### Finding the biaxial strain in the (001) plane that gives MgW (Cmmm) the wanted density

Task: find the biaxial strain in the (001) plane at which the density of MgW (Cmmm) reaches 10.269 g/cm³, within 0.020 g/cm³. We answer this with PBEsol calculations in GPAW. The available settings are -1.5, -0.75, 0, +0.75 and +1.5 %. No other values can be used.

Run 1 is at 0 %. We get 10.391 g/cm³. The value so far is too high. Since stretching a crystal usually lowers its density, we move to +0.75 %. It gives 10.272 g/cm³. The result is within the tolerance. The search is done.